We look for a crystal with a density of 4.19 g/cm³, allowing 0.30 g/cm³. There are 9 candidates, all crystals that contain niobium. The calculations use PET-OMat-S in UPET, one candidate at a time.

Known values of the mean atomic mass for all candidates:

```
candidate    structure  mean atomic mass (u)
NbCr3O8             Pm                    31
Zr3Nb3SnSb          R3                    99
NbAlCd2S6           R3                    54
NbIrSi            Pnma                   104
ZrHfTaNb2N5       Imm2                    71
HfTa2NbN4         Pmm2                    86
Nb6BiSb           Pm-3                   111
Ta2NbSi6          C222                    69
Zr2Nb3N5         P-6m2                    53
```

The rule for crystals that contain niobium is simple. A higher mean atomic mass mostly comes with a higher density. So mean atomic mass guides the search.

The calculation for Nb6BiSb comes first. It gives a density of 9.59 g/cm³. This is too high, so we need a lower mean atomic mass. Ta2NbSi6 has 69 u. Its result is 7.81 g/cm³. That is too high. So a crystal with a lower mean atomic mass is next: NbCr3O8, with 31 u. It gives 4.43 g/cm³. The result meets 4.19 g/cm³. This is the crystal we sought, found after three runs.